**A screen of crystals of four elements by volume per atom**

Calculations with PBEsol, run in VASP 6.6.1, are made one candidate at a time to find which of 9 crystals of four elements reaches a volume per atom of 12.12 Å³, within 0.40 Å³. For every candidate, the mean atomic mass is known in advance and given below.

| candidate | mean atomic mass (u) |
|---|---|
| SiSnPb2O8 (P2) | 57.4 |
| La4BiSbO4 (P4/nmm) | 95.0 |
| Sc2ZnGeN4 (P-6m2) | 35.5 |
| Sc2HfSiO7 (Cm) | 37.1 |
| BaSr2Pb3O9 (P4/mmm) | 71.9 |
| YSc2InN4 (R-3m) | 43.7 |
| NaSr2ClO6 (Fm-3m) | 33.0 |
| Al2GaBN4 (Cm) | 23.8 |
| CuAg2AsSe4 (Ama2) | 83.8 |

Within crystals of four elements, those with a higher mean atomic mass have mostly shown a larger volume per atom in earlier results, and this guides the search. First in line is La4BiSbO4, with a calculated value of 22.55 Å³. To bring the value down, the search moves to a lower mean atomic mass. With 37.1 u, Sc2HfSiO7 is chosen, and it gives 12.92 Å³. A linear estimate from the last two results places the target near a mean atomic mass of 32.3 u. The closest remaining candidate is NaSr2ClO6 (33.0 u), which yields 11.54 Å³. Since the value is too low, we turn to Sc2ZnGeN4, with a higher mean atomic mass of 35.5 u. The result is 12.15 Å³. That matches the target of 12.12 Å³, so this is the crystal that was sought.